One at a time, 10 films that contain selenium are calculated with r2SCAN in the unnamed plane-wave code until one gives an ionisation energy of 6.615 eV within 0.040 eV. Previously calculated values of the band gap for all candidates are collected in the table that follows.

```
candidate,crystal structure,film,band gap (eV)
Ag3PSe4(100),Pmn2_1,3.9 Å,1.54
InAgSe2(110),I-42d,10.7 Å,1.33
CdHgTeSe(11-20),P3m1,9.1 Å,1.31
Zn2SeS(11-20),P3m1,7.8 Å,2.91
Cd2HgSeS2(010),Cm,8.3 Å,1.58
Mg2Zn3TeSe4(11-20),R3m,4.1 Å,2.99
MgSe(11-20),wurtzite,8.4 Å,3.54
Sr5TeSe4(100),I4/m,5.0 Å,2.97
Zn5Te4Se(11-20),R3m,6.4 Å,2.00
Cu2GeSe2S(100),Cmc2_1,5.8 Å,0.92
```

The choice of candidates relies on a trend from earlier results for films that contain selenium: a larger band gap mostly goes with a higher ionisation energy. The first candidate, Mg2Zn3TeSe4(11-20), gives an ionisation energy of 6.068 eV. Since the value is too low, MgSe(11-20) is tried next, having a larger band gap of 3.54 eV. It yields 6.594 eV. This crystal is the one sought, and the search ends after two runs.